This section searches for the biaxial strain in the (001) plane that brings the density of Ta2NbCo12W (I4/mmm) to 11.92 g/cm³, within 0.02 g/cm³. All runs use PBEsol in GPAW 26.7.0. For this question, the available settings are -0.8, 0, +0.8 and +1.6 %, and we cannot compute any values in between.

The search starts at 0 %, where the result is 12.13 g/cm³.
So far the result is too high. We know that stretching a crystal usually lowers its density. This points to +1.6 %, which yields 11.93 g/cm³.
This lies within the tolerance of the target, so the search ends after two runs.